For CaSi2 (R-3m), the share of Si replaced by Ge that gives a lattice parameter c of 15.756 Å within 0.003 Å is determined with PET-OMat-S, using UPET 0.3.1. Runs are restricted to 0, 37.5, 50, 87.5 and 100 %.

The initial calculation is performed at 87.5 % and yields 15.763 Å. This is too high, and one run does not show which way to go, so a second run is made at 50 %. It gives 15.786 Å. A straight line through the last two runs reaches the target at about 99 %. The nearest available setting, 100 %, gives 15.756 Å. The result is close enough to 15.756 Å, so the search is ended. In total, three runs were made.